Runs with PBE in the unnamed plane-wave code are used to locate the biaxial strain in the (100) plane at which the mean nearest-neighbour distance of Ca4BiPO (I4mm) equals 2.5939 Å, within 0.0009 Å. Runs can be set up at -0.5, 0, +0.5 and +1 %. Intermediate settings are not possible.

The first calculation, at 0 %, yields 2.5992 Å.

So far the value is too high. The next run uses -0.5 %, chosen because stretching a crystal usually moves its atoms apart. It gives 2.5933 Å.

That meets the target 2.5939 Å within tolerance. Search stopped after two runs.

Exactly 2.5939 Å would lie at about -0.449 %, interpolated from the runs.